In this protocol the biaxial strain in the (001) plane is varied until the minimum direct gap of Ge3SnO8 (Pmmm), calculated with PBE in GPAW, matches 0.4 eV within 0.1 eV. The setup permits computations at -3, -1.5, 0 and +1.5 %, and no further settings are included in the series.

Starting at 0 %, we obtain 0.7 eV. Because the value is too high and the direction of the change is not yet known, a second calculation is carried out at -3 %, giving 1.5 eV.

A straight line through the last two runs reaches the target at about +1.1 %. The nearest available setting is +1.5 %, and there the calculation gives 0.4 eV. This lies within the tolerance around the target of 0.4 eV, so the search ends here after three runs.